It is asked which of 12 crystals of three elements has a volume per atom of 18.23 Å³, within 0.80 Å³. The volume per atom is calculated with r2SCAN in GPAW for one candidate at a time. For all candidates the mean atomic mass is known in advance. The values are given in the following table.

<table>
<tr><th>candidate</th><th>structure</th><th>mean atomic mass (u)</th></tr>
<tr><td>CuAg2Sb</td><td>Pmn2_1</td><td>100.3</td></tr>
<tr><td>ZnCdTe2</td><td>R3m</td><td>108.2</td></tr>
<tr><td>KTaO3</td><td>Cmcm</td><td>53.6</td></tr>
<tr><td>CsAu3Te2</td><td>P-3m1</td><td>163.2</td></tr>
<tr><td>BaLiP</td><td>P-6m2</td><td>58.4</td></tr>
<tr><td>BeGeAs2</td><td>I-42d</td><td>57.9</td></tr>
<tr><td>Y2Mg3Ag5</td><td>Amm2</td><td>79.0</td></tr>
<tr><td>ScInO3</td><td>R3c</td><td>41.6</td></tr>
<tr><td>InB3As4</td><td>P-43m</td><td>55.9</td></tr>
<tr><td>LaMnO3</td><td>cubic perovskite</td><td>48.4</td></tr>
<tr><td>LaRhGe3</td><td>I4mm</td><td>91.9</td></tr>
<tr><td>NaSbF6</td><td>Fm-3m</td><td>32.3</td></tr>
</table>

In earlier results for crystals of three elements, the volume per atom mostly rises with the mean atomic mass, a higher mean atomic mass going with a larger volume per atom. This trend guides the selection.

The search begins with LaRhGe3, and its volume per atom is found to be 19.85 Å³. The value is too high. The next candidate is therefore Y2Mg3Ag5, whose mean atomic mass is lower, at 79.0 u, and for which 22.14 Å³ is obtained. The result for Y2Mg3Ag5 moved away from the target, contrary to the rule of thumb, so the mean atomic mass evidently does not account for everything. The search is continued. To lower the result, a crystal with a lower mean atomic mass is required, and BaLiP, with 58.4 u, is selected. It gives 25.65 Å³. For BaLiP, the result departs from the target instead of approaching it. The mean atomic mass therefore cannot be the sole guide, and the search goes on. A crystal with a lower mean atomic mass is needed because the last value is too high. The choice falls on NaSbF6 (mean atomic mass 32.3 u), which gives 18.03 Å³. The result lies within the tolerance of the target, so this is the crystal that was looked for, and the search is concluded after four runs.